Among 10 films that contain carbon, we look for a work function of 4.643 eV within 0.060 eV. Candidates are run one after another with PBEsol in VASP.

From earlier calculations, the mean nearest-neighbour distance of every candidate is already known:

```
candidate       crystal structure    film  mean nearest-neighbour distance (Å)
TiC(10-10)               P6_3/mmc  12.4 Å                                2.043
NbSi3C4(11-20)               P3m1   4.7 Å                                1.850
Hf3C2N(010)                  Immm   6.8 Å                                2.231
HfWCN(11-20)                 P3m1   4.5 Å                                2.073
ZrHfC2(100)                P4/nmm   6.6 Å                                2.168
WSiC2(11-20)               P6_3mc   7.7 Å                                1.893
Ti4CN3(11-20)                R-3m   4.5 Å                                2.051
ZrHf2C3(001)                 Immm  14.7 Å                                2.258
LiC6(10-10)                P6/mmm  11.2 Å                                1.511
TiTaC(11-20)                 P3m1   6.1 Å                                2.063
```

Earlier results for films that contain carbon show that those with a larger mean nearest-neighbour distance mostly have a smaller work function. This guides the choice of candidates.

1. The first candidate is Ti4CN3(11-20), with a work function of 3.603 eV.
2. Too low. Moving to a smaller mean nearest-neighbour distance, we try NbSi3C4(11-20) (1.850 Å) and get 4.629 eV.

This crystal is the one sought, so the search ends after two runs.